# The minimum direct gap of CdHg2Te3 (C2) as a function of strain along [100] under uniaxial stress

For CdHg2Te3 (C2) I wanted the strain along [100] under uniaxial stress at which the minimum direct gap reaches 1.083 eV, within 0.006 eV. I searched for it with HSE06@PBE calculations in GPAW. The geometries were relaxed with PBEsol in a separate step before I ran these calculations. The available settings are -0.75, 0, +0.75 and +1.5 %. No runs are possible between or beyond these values.

I began with a run at 0 % and got 1.032 eV.

The value is too low, and one run alone does not show the direction. A second run at +1.5 % gave 0.966 eV.

Drawing a straight line through the last two results, I expected the target near -1.16 %. The closest setting I could use was -0.75 %, which gave 1.080 eV.

Since this lies within the tolerance, no further runs were needed. The search took three runs in total.